Strain along [010] under uniaxial stress as a handle on the mean nearest-neighbour distance of CrAlCl2O2 (Pmm2)

Let's find, for CrAlCl2O2 (Pmm2), the strain along [010] under uniaxial stress at which the mean nearest-neighbour distance is 2.070 Å, allowing 0.002 Å either way. The calculations are done with LDA+U in SIESTA. The runs available to us cover -1.5, 0, +1.5 and +3 %, and nothing in between.

Our first run is at 0 %, and it returns 2.049 Å. So far the result is too low. We know that stretching a crystal usually moves its atoms apart. That points us to +3 %, which comes out at 2.071 Å. Close enough to 2.070 Å, and the search ends after two runs. An interpolation between the runs gives about +2.86 % as the setting for exactly 2.070 Å.